We seek, among 13 crystals of four elements, a crystal with an elastic constant C11 of 85.87 GPa to within 6.00 GPa. Each candidate is calculated in turn with PET-OMat-S, using UPET.

The mean nearest-neighbour distance of each candidate is already known from earlier calculations and is listed in the following table.

```
candidate,structure,mean nearest-neighbour distance (Å)
SrHfSb2Te2,P4mm,3.0864
NaLiZr4O8,F-43m,2.1703
MnZnCo4S8,F-43m,2.2787
TiCoCuPd,P4mm,2.5480
NbCr2AlS6,R3,2.3948
AlIn2BAs4,P3m1,2.4157
AlFeAu2O4,R-3m,1.9953
Cd3CoAgAu3,P4mm,2.8832
Sc2Ga3InN6,P31m,2.0096
LiScCoH5,P4/nmm,1.7210
La2MgAu2Sn,P3m1,2.9405
NiAuSnSb,P3m1,2.6635
CoNiCuRu,F-43m,2.5010
```

Earlier results for crystals of four elements show that those with a larger mean nearest-neighbour distance mostly have a lower elastic constant C11. This guides the choice among the candidates. The first candidate is TiCoCuPd, whose elastic constant C11 comes out as 178.22 GPa. As the last result is too high, we move to SrHfSb2Te2, whose mean nearest-neighbour distance is larger at 3.0864 Å, and obtain 72.83 GPa. A straight line through the last two results puts the target at a mean nearest-neighbour distance of about 3.0198 Å. Of the candidates left, La2MgAu2Sn comes nearest, with 2.9405 Å, and it gives 87.26 GPa. That agrees with 85.87 GPa within the tolerance, so this crystal is the one we were looking for.